This memo sets out a search for the biaxial strain in the (001) plane giving Ge (diamond) a mean nearest-neighbour distance of 2.445 Å within 0.002 Å, using PBEsol calculations in Quantum ESPRESSO. Only the settings -3.6, -2.4, -1.2 and 0 % are available for calculation.

The first run, at 0 %, gives 2.456 Å.

The value so far is too high. Since stretching a crystal usually moves its atoms apart, the next setting is -1.2 %, on the side this indicates. It gives 2.444 Å.

That lies within tolerance, and no further runs are needed.

Interpolated between runs, the setting for exactly 2.445 Å is approximately -1.10 %.